Finding a crystal with the right effective hole mass among crystals of three elements

Our question: among 9 crystals of three elements, which one has an effective hole mass of 1.238 mₑ, to within 0.030 mₑ? Each candidate is calculated separately with PBE+D4 in VASP 6.6.1. The table below lists the band gap of each candidate, taken from earlier calculations.

\begin{tabular}{lrr}
\hline
candidate & structure & band gap (eV) \\
\hline
Mg2BrCl3 & P3m1 & 4.590 \\
Ba2BeN2 & I4/mmm & 0.831 \\
RbLi2Sb & Heusler & 1.161 \\
AlInAs2 & P-4m2 & 0.699 \\
Al5AuS8 & F-43m & 1.163 \\
InAlSb2 & P-4m2 & 0.529 \\
CsLi2Sb & Heusler & 0.711 \\
Zn2BrCl3 & P3m1 & 3.211 \\
Li2MgO2 & P-3m1 & 4.998 \\
\hline
\end{tabular}

Earlier results tell us something helpful about crystals of three elements: those with a larger band gap mostly have a larger effective hole mass. We let this guide the search. To begin, we take Al5AuS8, which gives 0.894 mₑ. To bring the value up toward the target, we try Zn2BrCl3, with a larger band gap of 3.211 eV. The result is 0.816 mₑ. With Zn2BrCl3, the search moved away from the target despite the rule of thumb. The band gap does not decide everything, and we continue. We are below the target, so we go to Li2MgO2, whose band gap of 4.998 eV is larger. This gives 1.248 mₑ. We are now close enough to the target of 1.238 mₑ, and this crystal is the one we wanted.